At which biaxial strain in the (010) plane does the effective hole mass of WMo3Te4Se4 (Imm2) reach 1.102 mₑ, within 0.010 mₑ? PBE calculations in CP2K answer this. The geometries were relaxed with rVV10 prior to these calculations. Calculations are available only at 0, +0.75, +1.5 and +2.25 %.

At 0 %, the starting point, the result is 1.253 mₑ.

Because the first run, at the end of the range, gave too high a value, all remaining candidates lie on one side. The next is +0.75 %, with a result of 1.169 mₑ.

A linear estimate through the last two points gives about +1.35 %, so the next run is at +1.5 %. It yields 1.100 mₑ.

With this run the target of 1.102 mₑ is reached within the tolerance, after three runs in all.